Searching films that contain oxygen for a target ionisation energy

Goal: an ionisation energy of 4.54 eV ± 0.10 eV among 13 films that contain oxygen. Candidates are calculated one by one (PBEsol, VASP 6.6.1).

From earlier calculations, the candidates have the following mean nearest-neighbour distances.

```
candidate         crystal structure    film  mean nearest-neighbour distance (Å)
ZrHfO4(001)                    P2_1  15.6 Å                                 2.05
MgZn2O3(100)                     C2  14.5 Å                                 1.94
Ag2O3(010)                     Fdd2  12.8 Å                                 1.97
Li2PdO2(010)                   Immm   3.8 Å                                 1.93
LaMg2TaO6(11-20)                R-3   8.4 Å                                 2.01
YCoO3(11-20)                   R-3c  10.7 Å                                 1.94
Ba2PbO4(001)                 I4/mmm  19.9 Å                                 2.30
LuInO3(10-11)                   R-3   9.2 Å                                 2.10
Y2O3(010)                      Pccn  18.2 Å                                 2.15
ScInO3(11-20)              P6_3/mmc   5.1 Å                                 2.00
MgCdO2(10-10)                  R-3m   5.4 Å                                 1.99
SiO2(100)                  P4_12_12  10.1 Å                                 1.58
CaLi2GeO4(100)                I-42m  10.3 Å                                 1.87
```

The choice is guided by earlier results for films that contain oxygen: a larger mean nearest-neighbour distance mostly means a lower ionisation energy.

First: Ba2PbO4(001), giving 4.01 eV.

Too low, hence Y2O3(010), with mean nearest-neighbour distance 2.15 Å, which is smaller. It gives 3.87 eV.

Y2O3(010) contradicts the rule of thumb, moving away from the target. The mean nearest-neighbour distance is not all that counts, and the search goes on. Since the value is too low, a crystal with a smaller mean nearest-neighbour distance is chosen next. This is ZrHfO4(001), with 2.05 Å, and it gives 4.53 eV.

So this crystal is the one sought.